Using UPET with PET-MAD-S 1.6, we determined which biaxial strain in the (111) plane brings the volume per atom of AlAs (zinc blende) to 22.932 Å³, allowing a deviation of 0.040 Å³. Runs are available at -0.8, 0, +0.8 and +1.6 % and at no other settings.

Starting at +1.6 %, we obtain 23.494 Å³.

Because stretching a crystal usually gives it more volume, a result that is too high points towards 0 %. The calculation at that setting gives 22.923 Å³.

This meets the target within the tolerance, and the search is therefore complete.